### Biaxial strain in the (001) plane as a means to set the density of Cu3Ag3Sn2 (Pm)

This section finds the biaxial strain in the (001) plane at which Cu3Ag3Sn2 (Pm) has a density of 9.82 g/cm³, within 0.02 g/cm³. The runs use PBEsol in VASP 6.6.1. Runs are available only at -1.5, 0, +1.5 and +3 %.

At 0 %, the first run gives 9.70 g/cm³. The next run uses −1.5 % and gives 9.83 g/cm³. This choice follows from the last result, which was too low, and from the fact that stretching a crystal usually lowers its density. That is within the tolerance, so no further run is needed.